The question considered here is which of 13 crystals that contain indium has a formation energy of 0.58 eV/atom, within 0.09 eV/atom. The formation energy is calculated for one candidate at a time with PBEsol in CP2K. Known in advance for all candidates is the mean atomic mass, as listed here:

| candidate | mean atomic mass (u) |
|---|---|
| In3NiCu (P3m1) | 93.3 |
| In5BiSb3P (R3m) | 117.9 |
| InBiN2 (P4/mmm) | 88.0 |
| Sr3Al6InCd2Sb3 (P31m) | 75.3 |
| In3AsPN (P3m1) | 77.4 |
| InAgS2 (Ama2) | 71.7 |
| GaInSbN (Pmm2) | 80.1 |
| Al2In4B2Sb3As5 (Pm) | 79.7 |
| Y2ScInN4 (P4mm) | 49.2 |
| ZnAlInO4 (R3m) | 38.7 |
| Al2GaInO6 (P-3m1) | 33.5 |
| In5AsP2N2 (I-4m2) | 73.9 |
| Cs2InCoF6 (Fm-3m) | 55.4 |

Earlier results for crystals that contain indium show that those with a higher mean atomic mass mostly have a higher formation energy. This guides the choice of candidates.

In3AsPN is calculated first and gives 0.06 eV/atom. This is too low, so a crystal with a higher mean atomic mass is taken next: InBiN2, whose mean atomic mass is 88.0 u. It gives 0.54 eV/atom. Since this result is within the tolerance, the crystal in question is the one looked for.